A target band gap among crystals of space group I4/mcm

Using Quantum ESPRESSO 7.5 with PBE, the workflow calculates the band gap of 9 crystals of space group I4/mcm one by one until it finds a value of 3.754 eV, within 0.100 eV. The geometries entering the workflow had already been relaxed using PBEsol, not the method of the property calculations. The mean atomic mass of every candidate is already known and is listed in the table below.

| candidate | mean atomic mass (u) |
|---|---|
| Ba3GeO5 | 62.73 |
| Y5Pd2Bi | 108.29 |
| LuScO3 | 53.58 |
| YAlO3 | 32.78 |
| LaAlO3 | 42.78 |
| Ta2B | 124.24 |
| Ta2Be | 123.64 |
| ScAlO3 | 23.99 |
| LaLuO3 | 72.38 |

Among crystals of space group I4/mcm, earlier results show that those with a higher mean atomic mass mostly have a smaller band gap. This guides the choice of the next candidate.

The search starts with Ba3GeO5, and the calculation gives 3.001 eV.

This is too low, so the next candidate should have a lower mean atomic mass. The choice is LuScO3, whose mean atomic mass is 53.58 u, and it gives 1.413 eV.

Against the rule of thumb, the result for LuScO3 lies further from the target than before, so the mean atomic mass does not account for everything. The search proceeds. With the last result too low, YAlO3 is chosen next for its lower mean atomic mass of 32.78 u. Its calculation gives 3.726 eV.

The result matches the target of 3.754 eV within the tolerance, so the search stops with this crystal.